Sought here is the biaxial strain in the (0001) plane at which Y (hcp) attains a volume per atom of 33.5 Å³, within 0.1 Å³, as calculated with PET-OMat-S in UPET 0.3.1. At present, runs can be set up at 0, +0.5, +1 and +1.5 % only.

The first run, at 0 %, gives 32.9 Å³. So far the value is too low. Since stretching a crystal usually gives it more volume, the next setting lies on the side that corrects this, and +1 % gives 33.3 Å³.

Drawing a straight line through the last two results puts the target near +1.50 %, so the next run is at +1.5 %. It gives 33.5 Å³. After three runs, the setting +1.5 % gives 33.5 Å³, which meets the target.